At which biaxial strain in the (110) plane does the volume per atom of MgO (rock salt) come to 9.423 Å³, within 0.020 Å³? We answer this with calculations using rigid-ion Morse in LAMMPS. The settings available for the runs were -0.8, 0, +0.8 and +1.6 %, and no others.

At 0 %, the first calculation gives 9.530 Å³. The value so far is too high. Since stretching a crystal usually gives it more volume, the next setting should lie on the side that corrects this, so we try -0.8 %, which gives 9.429 Å³. With this result inside the tolerance, we can stop the search.